**Finding the biaxial strain in the (10-10) plane that gives MoP (WC type) a set maximum zone-centre phonon frequency without LO shift**

At which biaxial strain in the (10-10) plane does the maximum zone-centre phonon frequency without LO shift of MoP (WC type) come to 390 cm⁻¹, within 2 cm⁻¹? We find out with PBE in VASP 6.6.1. We can run the calculation only at -2, -1, 0, +1 and +2 %.

We begin with 0 %. This gives 398 cm⁻¹.
This is above the target. We do not yet know the direction, so a second run at −1 % follows. It yields 408 cm⁻¹.
Fit a straight line to the last two points. It predicts the target at about +0.8 %. At +1 %, the nearest setting, we obtain 390 cm⁻¹.
This is close enough. We end the search here.